The aim was to find which of 13 crystals that contain calcium had a band gap of 3.46 eV, within 0.20 eV. The band gap was calculated for one candidate at a time with r2SCAN in VASP.

The table below records the mean nearest-neighbour distance of each candidate, taken from earlier calculations.

| candidate | mean nearest-neighbour distance (Å) |
|---|---|
| CaFeO3 (cubic perovskite) | 2.032 |
| CaSiO3 (R-3c) | 1.732 |
| SrCa2Ti3O9 (Amm2) | 2.016 |
| CaHfN2 (I4_1/amd) | 2.214 |
| Ca2SiO4 (I4/mmm) | 1.945 |
| Ca2Ni6P5 (I4/mmm) | 2.363 |
| CaCO3 (Pnma) | 1.504 |
| CaCuO2 (P4/mmm) | 2.064 |
| CaZr2PbO6 (Cmmm) | 2.188 |
| Ca3HfSnO7 (I4mm) | 2.115 |
| CaLaScO4 (I4mm) | 2.029 |
| Ca2ZrO4 (I4/mmm) | 2.095 |
| Ca2Ge (antifluorite) | 3.110 |

Earlier data on crystals that contain calcium linked a larger mean nearest-neighbour distance with a smaller band gap in most cases. This relation, limited to crystals that contain calcium, directed the search.

The search began with CaHfN2, which gave 0.53 eV. Below target, so the search moved to a smaller mean nearest-neighbour distance: CaSiO3 (1.732 Å) gave 4.33 eV. From the last two points, a straight line gave about 1.842 Å for the mean nearest-neighbour distance at the target. Ca2SiO4, with 1.945 Å, was nearest among those left and gave 4.88 eV. Ca2SiO4 did not follow the rule of thumb: its result moved away from the target. Factors besides the mean nearest-neighbour distance played a part, and further candidates were calculated. Since the value exceeded the target, Ca3HfSnO7 was chosen for its larger mean nearest-neighbour distance of 2.115 Å. Its result was 3.85 eV. A linear estimate from the last two results placed the target near a mean nearest-neighbour distance of 2.179 Å. The closest candidate left was CaZr2PbO6, at 2.188 Å, which gave 3.40 eV. The match was found here, after five runs.